# A crystal of specified elastic constant C11 from elemental crystals

Which of 13 elemental crystals has an elastic constant C11 of 154 GPa, within 6 GPa? The elastic constant C11 is calculated with PBE in SIESTA 5.4.2, one candidate at a time.

Earlier calculations provide the mean nearest-neighbour distance of every candidate, listed below.

```
candidate,mean nearest-neighbour distance (Å)
Mn (bcc),2.43
Ge (diamond),2.52
Au (I4/mmm),2.94
In (Pm-3m),3.10
Sr (fcc),4.11
In (bcc),3.31
Mg (fcc),3.19
Al (P6_3/mmc),2.84
Cd (fcc),3.17
Tl (bcc),3.47
Li (bcc),2.95
Si (diamond),2.38
Sc (bcc),3.18
```

For elemental crystals, earlier results link a larger mean nearest-neighbour distance mostly to a lower elastic constant C11. The search uses this to choose candidates. The first candidate is Sr, with an elastic constant C11 of 20 GPa. Too low, hence a smaller mean nearest-neighbour distance. In (bcc), at 3.31 Å, gives 33 GPa. The result is too low, so Ge follows, with a smaller mean nearest-neighbour distance of 2.52 Å. It yields 79 GPa. This is too low, so a crystal with a smaller mean nearest-neighbour distance comes next: Si, with 2.38 Å. It gives 150 GPa. This crystal meets the target 154 GPa within the tolerance and ends the search after four runs.